### Tuning the minimum direct gap of BaNaZrBiO6 (F-43m) by biaxial strain in the (001) plane

Which biaxial strain in the (001) plane gives BaNaZrBiO6 (F-43m) a minimum direct gap of 0.97 eV within 0.04 eV? Calculations with PBE in SIESTA answer this. No settings other than -2.4, -1.2, 0, +1.2 and +2.4 % can be run.

The search begins at 0 %, with a result of 1.04 eV.

This is too high, and one run does not show which way to go. A second run at +2.4 % gives 0.68 eV.

The target lies between the results at 0 % and +2.4 %, so the next run is at +1.2 %, between them. It gives 0.85 eV.

Between the neighbouring settings 0 % and +1.2 %, the result crosses 0.97 eV, but neither setting lands within the tolerance. The nearest result is 1.04 eV, at 0 %. Interpolating linearly between the two gives about +0.4 % for the target.